Finding the share of In replaced by Ga that gives InSb (zinc blende) the wanted volume per atom

Using MACE-MPA-0 in MACE 0.3.16, we look for the share of In replaced by Ga at which the volume per atom of InSb (zinc blende) equals 31.5 Å³ to within 0.3 Å³. Keep in mind that calculations are available only at 0, 25, 50, 75 and 100 %, so the answer has to be one of these settings.

The first run, at 25 %, gives 34.4 Å³. The value is above the target. With only one point we cannot yet tell the direction, so we try 0 %, which gives 36.1 Å³. The linear estimate through the last two runs is about 68 %. At 75 %, the nearest setting available, the result is 31.4 Å³. This meets the target of 31.5 Å³ within the tolerance, so no further runs are needed.